## Finding the share of Cd replaced by Hg at which CdCN2 (R-3m) has the required mean nearest-neighbour distance

Calculations with r2SCAN in VASP 6.6.1 serve to determine the share of Cd replaced by Hg at which CdCN2 (R-3m) reaches a mean nearest-neighbour distance of 1.517 Å, within 0.001 Å. The accessible settings are limited to 0, 33.3, 66.7 and 100 %, and no intermediate values can be run.

Starting at 66.7 %, the result is 1.527 Å. Since the value is too high and a single run gives no direction, a second run follows at 100 %, giving 1.532 Å. Next, a linear estimate through the last two runs gives about 0 %, so the run is made at 0 %, the nearest available. It gives 1.517 Å. This is within the tolerance of the target, and the search ends.